At what pressure does the mean nearest-neighbour distance of HfVO4 (P4/mmm) reach 2.1260 Å, within 0.0020 Å? Calculations with CHGNet 0.3.0 in the chgnet package are used to answer this. The available settings are limited to 0, 3, 6, 9 and 12 GPa.

At 12 GPa, the first run yields 2.0891 Å. The value so far is too low. Since pressure usually brings the atoms closer together, the next setting is 6 GPa, which gives 2.1049 Å. From a linear estimate through the last two points, the target lies at about -2.0 GPa. The run at the nearest available setting, 0 GPa, gives 2.1258 Å. The result lies within the tolerance, so the search stops here.